Using vdW-DF-cx in SIESTA 5.4.2, I calculated the band gap for one candidate at a time, to find which of 11 crystals that contain aluminium reaches 1.43 eV within 0.08 eV. The calculations used crystal structures that had previously been relaxed with PBE+D3(BJ).

Below is the mean atomic mass of every candidate, which did not need to be calculated:

```
candidate          mean atomic mass (u)
AlB7P8 (P-6m2)                     21.9
AlBN2 (R3)                         16.5
Al3B3P2N4 (Amm2)                   19.3
Al3Ga5Se8 (P3m1)                   66.3
AlGa3B2N6 (P-6m2)                  28.5
AlB3PN3 (Pmm2)                     16.6
TiAl2PbO6 (P-3m1)                  40.5
AlB7N8 (P-6m2)                     13.4
AlB3As4 (Imm2)                     44.9
AlB7Sb8 (P-6m2)                    67.3
Al2SnPbO6 (P-3m1)                  47.6
```

The search was guided by a trend seen in earlier results for crystals that contain aluminium, namely that a higher mean atomic mass mostly comes with a smaller band gap. Starting with Al3B3P2N4, I obtained a band gap of 0.89 eV. Since this falls short of the target, I turned to a crystal with a lower mean atomic mass, namely AlB7N8 (13.4 u), and obtained 3.20 eV. Joining the last two results by a straight line suggests a mean atomic mass of about 17.9 u. I took AlB3PN3 (16.6 u), the nearest of those left, and obtained 1.37 eV. This is the crystal sought. The search took three runs in total.